We are looking among 9 films that contain zinc for one with a surface energy of 0.26 J/m², give or take 0.02 J/m². Each candidate is calculated separately with r2SCAN in the unnamed code. The table shows the mean nearest-neighbour distance of every candidate, taken from earlier calculations.

| candidate | crystal structure | film | mean nearest-neighbour distance (Å) |
|---|---|---|---|
| Sr2ZnBiP(010) | P2_1/m | 4.5 Å | 2.55 |
| Mg2Zn2CdTe5(010) | Imm2 | 4.4 Å | 2.65 |
| ZnHgSe2(100) | Pna2_1 | 14.3 Å | 2.47 |
| MgZnTe2(110) | I-42d | 6.7 Å | 2.63 |
| Mn2ZnO6(10-11) | P-31m | 11.9 Å | 1.80 |
| MgZn4Te5(11-20) | R3m | 6.5 Å | 2.61 |
| ZnTe(11-20) | P6_422 | 11.4 Å | 2.62 |
| CaZnBiF(100) | P4/nmm | 8.4 Å | 2.45 |
| TiZnO3(10-11) | R-3 | 8.4 Å | 1.86 |

We can use what is known for films that contain zinc. In earlier results, those with a larger mean nearest-neighbour distance mostly had a lower surface energy, so that is how we pick. We start with CaZnBiF(100): 0.46 J/m². Too high. We move to a larger mean nearest-neighbour distance and take Mg2Zn2CdTe5(010), with 2.65 Å, which gives 0.28 J/m². That matches the target 0.26 J/m² within the tolerance, so this is the crystal we wanted.